**A wanted Fermi velocity among crystals of space group Cmmm**

For 8 crystals of space group Cmmm, a Fermi velocity of 6.96 ×10⁵ m/s is sought, within 0.20 ×10⁵ m/s. One candidate at a time is calculated, using PBEsol in Quantum ESPRESSO.

Earlier calculations give the following values of volume per atom for the candidates.

| candidate | volume per atom (Å³) |
|---|---|
| CoRu | 12.4 |
| VW3 | 15.0 |
| Nb2WMo | 16.4 |
| TaW | 16.5 |
| VW | 14.3 |
| Ni3Pt | 11.7 |
| AlW | 15.1 |
| NbW | 16.4 |

Among crystals of space group Cmmm, a larger volume per atom has mostly been found together with a higher Fermi velocity. The choice of candidates is guided by this.

First, CoRu is calculated. The result is 3.29 ×10⁵ m/s.

This is too low. So a crystal with a larger volume per atom is taken next: Nb2WMo, with 16.4 Å³. It gives 6.97 ×10⁵ m/s.

With this crystal, the search is complete after two runs.